At which pressure does the volume per atom of InSb (zinc blende) reach 30.7 Å³, within 0.2 Å³? PET-OMat-S+D3(BJ) calculations in UPET answer this. The entries for this crystal cover 0, 2, 4 and 8 GPa and no other settings.

The search begins at 0 GPa with a result of 35.2 Å³. The value so far is too high. Since pressure lowers the volume per atom, the next run uses 2 GPa, which gives 33.5 Å³.

A straight line through the last two runs reaches the target at about 5.3 GPa. The nearest available setting, 4 GPa, gives 32.4 Å³. By linear estimate from the last two runs, the target lies near 7.1 GPa. The run at 8 GPa, the closest setting available, gives 30.6 Å³. This is within the tolerance of the target, and the search ends after four runs.